Among 11 crystals that contain manganese, one with a longitudinal speed of sound of 4.205 km/s (tolerance 0.060 km/s) is sought. Candidates are calculated one after the other with PET-OMat-S in UPET 0.3.1. The table below gives the volume per atom of the candidates, as obtained in earlier calculations.

```
candidate    structure  volume per atom (Å³)
MnZn2Cd3O6          Cm                 14.89
TiMnAl2O6           R3                  9.92
MnFe2Co           R-3m                 10.50
MnAl2W          P4/mmm                 14.52
Ta3Mn3Al2          R3m                 14.63
MnCo3       Cu3Au type                 10.33
MnFeCoNi          Pmmn                 11.47
MnCrSeS           P3m1                 16.64
MnCrBi2          P-3m1                 23.33
TiMnAlPt         F-43m                 13.71
MnCo2Ni           Pmm2                 11.04
```

Among crystals that contain manganese, a larger volume per atom has mostly gone together with a lower longitudinal speed of sound in earlier results. The search uses this as a guide.

Starting with MnCo2Ni, we obtain a longitudinal speed of sound of 5.255 km/s.

To bring the value down, we go to a larger volume per atom. The candidate MnAl2W, at 14.52 Å³, gives 5.279 km/s.

Against expectation, the result for MnAl2W is further off. The volume per atom is only a rough guide, and the search proceeds. Since the value is too high, the next candidate is MnZn2Cd3O6, with a larger volume per atom of 14.89 Å³. Its result is 4.871 km/s.

This is too high, so a crystal with a larger volume per atom is next: MnCrSeS, whose volume per atom is 16.64 Å³. It gives 4.169 km/s.

It matches the target of 4.205 km/s within the tolerance, and the search stops after four runs.